### Locating the biaxial strain in the (001) plane at which PbTiO3 (P4mm) reaches a target in-plane stress

At which biaxial strain in the (001) plane does the in-plane stress of PbTiO3 (P4mm) reach −2.0 GPa, within 0.5 GPa? This is answered with LDA calculations in CP2K. Runs are available only at -3, -1.5, +1.5 and +3 %.

At +1.5 % the result is 3.4 GPa. The last result was too high. Given that more stretching needs more tensile stress, −3 % is chosen next. It yields −3.7 GPa. The last two runs, joined by a straight line, put the target near −1.9 %. The run at −1.5 %, the closest setting available, gives −2.2 GPa. This meets the target of −2.0 GPa within tolerance, so no further runs are needed.